Goal: find among 11 crystals that contain magnesium a crystal whose maximum zone-centre phonon frequency without LO shift is 477.82 cm⁻¹, within 20.00 cm⁻¹. Each candidate was calculated separately with PET-OMat-S in UPET. Each candidate's mean atomic mass was available before the search:

```
candidate    structure  mean atomic mass (u)
Mg5Zn3SeS7        P3m1                 38.82
MgPb4SeS4           Cm                106.03
MgSc2N        P6_3/mmc                 32.06
MgGa2C2          P-6m2                 37.55
MgCr4CoO8        F-43m                 29.94
Mg2ZnTeSe2        Immm                 66.59
MgPb5Te3Se3       P3m1                140.00
MgCdW2O8            P2                 52.70
MgSnPbS3          P3m1                 74.40
MgAl2O4           Imma                 20.32
Mg4CBr4         I4/mmm                 47.65
```

The choice followed earlier results for crystals that contain magnesium, in which a higher mean atomic mass was mostly accompanied by a lower maximum zone-centre phonon frequency without LO shift.

A first calculation for MgAl2O4 gave 738.02 cm⁻¹. This was too high, so a crystal with a higher mean atomic mass came next: Mg2ZnTeSe2, whose mean atomic mass is 66.59 u. It gave 216.10 cm⁻¹. The last two results, on a straight line, pointed to a mean atomic mass of about 43.39 u. Among those left, Mg4CBr4 (47.65 u) was nearest. Its result was 464.69 cm⁻¹. The result was within the tolerance, and the search ended with this crystal.